The question was which of 10 point defects in crystals that contain sulfur has a change in volume per atom of 3.29 %, within 0.20 %. I calculated the change in volume per atom one candidate at a time with r2SCAN+D3(BJ) in the unnamed code. The table below collects the distance to the site's neighbours of the candidates from earlier calculations.

| candidate | crystal structure | defect | mean distance to neighbours (Å) |
|---|---|---|---|
| ZrHfTiS6 | P3m1 | P-doped, cell of 36 atoms | 2.57 |
| Pt2Sn3S10 | C2/m | As-doped, cell of 45 atoms | 2.65 |
| Zr3Se4S2 | P-3m1 | N-doped, cell of 36 atoms | 2.08 |
| HfS2 | CdI2 type | Bi-doped, cell of 27 atoms | 3.03 |
| Zr2HfTe2Se2S2 | C2 | Ti-doped, cell of 27 atoms | 2.62 |
| La3SO3 | R-3 | Sb-doped, cell of 28 atoms | 3.16 |
| Sb2AsS2 | C2/m | Al-doped, cell of 30 atoms | 2.51 |
| MoS2 | P6_3/mmc | Sn-doped, cell of 24 atoms | 2.97 |
| ZnCd5Te5S | P3m1 | Cu-doped, cell of 36 atoms | 2.49 |
| ZrS2 | CdI2 type | As-doped, cell of 27 atoms | 2.69 |

Among point defects in crystals that contain sulfur, a larger distance to the site's neighbours has mostly gone with a larger change in volume per atom in earlier results. That steered which candidate I picked next. Bi-doped HfS2 came first and gave 2.71 %. The value was below the target. Going to a larger distance to the site's neighbours meant Sb-doped La3SO3, at 3.16 Å, which gave 3.43 %. So the answer is Sb-doped La3SO3, at 3.43 %. It took two runs.